The search asks which of 8 crystals of space group P312 has an elastic constant C12 of 67 GPa, within 3 GPa. The elastic constant C12 is calculated with r2SCAN in VASP 6.6.1, one candidate at a time. Earlier calculations give the volume per atom of each candidate, and these values are listed in the following table.

```
candidate  volume per atom (Å³)
GaBiTeO6                   12.9
TaAl10W                    15.5
GaBiSO6                    11.3
NbPbAsO6                   13.7
GaWBiO6                    12.8
GaBiSeO6                   12.1
TaPbAsO6                   13.6
Al10WMo                    15.1
```

Since earlier results for crystals of space group P312 show that those with a larger volume per atom mostly have a lower elastic constant C12, the volume per atom served as a guide in choosing the next candidate. A first calculation, for Al10WMo, returns 72 GPa. Since the value lies above the target, the search moves to a larger volume per atom and takes TaAl10W (15.5 Å³), which yields 69 GPa. This crystal is the one that was looked for, and the search stopped here.